My aim was to find a crystal among 9 point defects in crystals that contain lutetium with a maximum gap near the Fermi level of 1.99 eV, allowing a deviation of 0.10 eV. Each candidate was calculated separately with r2SCAN in VASP.

From earlier calculations, I already knew the distance to the site's neighbours of each candidate. These values are listed here:

```
candidate,crystal structure,defect,mean distance to neighbours (Å)
Lu4S5O,C2,20% As,2.866
LuYTa2O8,C2,"Mo-doped, cell of 24 atoms",1.879
LuScTa2O8,P2,"Mo-doped, cell of 24 atoms",1.991
LuAl2BiO6,R3,"Sc-doped, cell of 40 atoms",2.202
LuVO4,I4_1/a,"La-doped, cell of 24 atoms",2.460
LuScB2S6,R-3,"Y-doped, cell of 40 atoms",2.744
LuYN2,P-3m1,5.56% S,2.616
LuAlO3,R3c,25% Cd,2.221
Lu3GaO6,R-3,"Pb-doped, cell of 40 atoms",2.275
```

For point defects in crystals that contain lutetium, earlier results suggest that the maximum gap near the Fermi level is mostly smaller when the distance to the site's neighbours is larger. I used this rule to pick candidates.

The search started with Mo-doped LuYTa2O8, whose maximum gap near the Fermi level turned out to be 2.32 eV. This was too high, so I chose a crystal with a larger distance to the site's neighbours next: Mo-doped LuScTa2O8, whose distance to the site's neighbours is 1.991 Å. It gave 2.24 eV. I drew a straight line through my last two results, which reaches the target at a distance to the site's neighbours of roughly 2.341 Å. I therefore chose Pb-doped Lu3GaO6, whose distance to the site's neighbours is 2.275 Å, and got 1.90 eV. This crystal is the one I was looking for, so the search ended there.